# The volume per atom of crystals of space group P-31m: looking for a target value

The question in this section is which of 12 crystals of space group P-31m has a volume per atom of 32.0 Å³, to within 0.7 Å³. The volume per atom was calculated one candidate at a time with rev-vdW-DF2 in VASP.

The mean atomic mass of each candidate is already known and is listed in the table below.

```
candidate  mean atomic mass (u)
Zr2HfS6                    61.5
InSiTe3                   105.1
ZrHf2S6                    71.2
ZrGeCl6                    47.1
Si6O                       26.4
TiPt2S6                    70.0
Zr2PtS6                    63.3
NbMnI6                    113.7
ZrPt2S6                    74.9
CaSb2O6                    42.2
Sn6O                      104.0
TiMo2S6                    48.0
```

For crystals of space group P-31m, earlier results suggest that a higher mean atomic mass usually goes with a larger volume per atom. This trend helped to decide which candidate to try next.

The calculation for Zr2PtS6, the first candidate, gives 21.6 Å³. As this is too low, a crystal with a higher mean atomic mass was needed, and Sn6O, at 104.0 u, gives 24.4 Å³. Since the result is too low, I moved to NbMnI6, whose mean atomic mass is higher at 113.7 u, and this gives 35.0 Å³. A linear estimate based on the last two results suggests a mean atomic mass of about 111.0 u. Of the remaining crystals, InSiTe3 (105.1 u) lies nearest to this, and its result is 31.2 Å³. The closest result obtained was 31.2 Å³, for InSiTe3. According to the trend in the results and the guiding rule, a mean atomic mass between 105.1 u and 113.7 u would be needed, but no candidate left to try had a value in that range, and so the search was brought to an end at this point.